Finding the right Debye temperature among crystals of space group P-3m1 that contain oxygen

The goal was to find, among 12 crystals of space group P-3m1 that contain oxygen, a crystal with a Debye temperature of 349.11 K, give or take 10.00 K. Candidates were calculated one by one with MACE-MPA-0+D3(BJ) in MACE 0.3.16. For each candidate, the volume per atom was known from previous calculations. These values are collected in the following table.

| candidate | volume per atom (Å³) |
|---|---|
| LaYAl2O6 | 12.6 |
| Mg3ZnSi2O8 | 10.6 |
| BaHfP2O8 | 15.2 |
| BaHfAs2O8 | 16.5 |
| Ba2SrTi3O9 | 12.6 |
| Ba3HfSn2O9 | 14.4 |
| BaSr2Ti3O9 | 12.3 |
| BaHfSb2O8 | 17.9 |
| AlGaCu2O4 | 10.6 |
| YScAl2O6 | 11.1 |
| Mg3ZnGe2O8 | 11.1 |
| SrCaO2 | 15.4 |

Earlier results for crystals of space group P-3m1 that contain oxygen showed that those with a larger volume per atom mostly had a lower Debye temperature, and this guided the choice. The calculation for BaHfSb2O8, the first candidate, gave 233.18 K. Since the value was below the target, SrCaO2 was tried next, with a smaller volume per atom of 15.4 Å³. The result was 528.35 K. A linear estimate from the last two results pointed to a volume per atom of roughly 16.9 Å³. The closest candidate left was BaHfAs2O8 (16.5 Å³), which gave 348.83 K. The match was close enough to 349.11 K, and the search among the crystals ended with this one.